# Picking out one of the crystals of three elements by its minimum direct gap

Our goal is a minimum direct gap of 5.29 eV, within 0.20 eV, among 13 crystals of three elements. We compute the minimum direct gap of one candidate after another with mBJ in VASP 6.6.1. All structures here are relaxed beforehand with PBE.

The mean atomic mass is known for all candidates. The table collects it.

| candidate | structure | mean atomic mass (u) |
|---|---|---|
| ScAlO3 | C2/m | 24.0 |
| Cd2HgTe3 | Imm2 | 134.7 |
| NaLiC2 | C2/c | 13.5 |
| TlSbO3 | R-3 | 74.8 |
| Zn2TeSe | P-4m2 | 84.3 |
| AlInSe3 | R-3c | 75.7 |
| HfSi2O6 | C2 | 36.7 |
| Si3Ge3N8 | Cc | 29.6 |
| LuTaO4 | P2/c | 70.0 |
| Zr3HfO8 | P-4m2 | 48.3 |
| SiGe3O8 | C2/m | 31.2 |
| PbAs2S4 | Pnma | 69.3 |
| Cd2SO4 | P2/c | 45.8 |

Earlier results on crystals of three elements point to a trend: where the mean atomic mass is higher, the minimum direct gap is mostly smaller. This trend guides the choice.

We start with PbAs2S4, whose minimum direct gap comes out at 1.30 eV. We need a higher value, so we choose ScAlO3, with a lower mean atomic mass of 24.0 u. Its result is 5.25 eV. With this crystal the search is complete after two runs, since it is the one we are looking for.